**Finding the share of Si replaced by Sn at which Si (diamond) reaches the wanted density**

The question here is at which share of Si replaced by Sn the density of Si (diamond) reaches 5.74 g/cm³, within 0.20 g/cm³. I answered it with PBEsol calculations in the unnamed code. Keep in mind that we can run it at 0, 37.5, 62.5, 75 and 100 %, and at no other setting.

The first run, at 75 %, gave 5.19 g/cm³. This is below the target, but a single run doesn't show which way to move. A second run at 62.5 % gave 4.89 g/cm³. A linear estimate from the last two runs gives about 98 %. The next run was therefore at 100 %, the nearest available setting, with a result of 5.64 g/cm³. That meets the target within the tolerance, so there was no need to go further. In all, the search used three runs.

I have collected all of these runs in the table below, kept in the order in which they were made.

| share replaced (%) | density (g/cm³) |
|---|---|
| 75 | 5.19 |
| 62.5 | 4.89 |
| 100 | 5.64 |